Here is our question. At which pressure does the volume per atom of Ni3Pt (P2/m) reach 12.18 Å³, within 0.03 Å³? We answer it with PBE calculations in VASP. Only the following settings can be chosen for a run: 0, 4, 8 and 12 GPa.

Let us start with 0 GPa. The result is 12.44 Å³.

The current value is too high. Here the physics helps, since pressure lowers the volume per atom. The next setting is therefore 8 GPa. It gives 11.99 Å³.

Let us use a straight line through the last two results. It suggests about 4.6 GPa. The closest setting we can run is 4 GPa. The result there is 12.20 Å³.

This value lies within the tolerance. The search ends after three runs.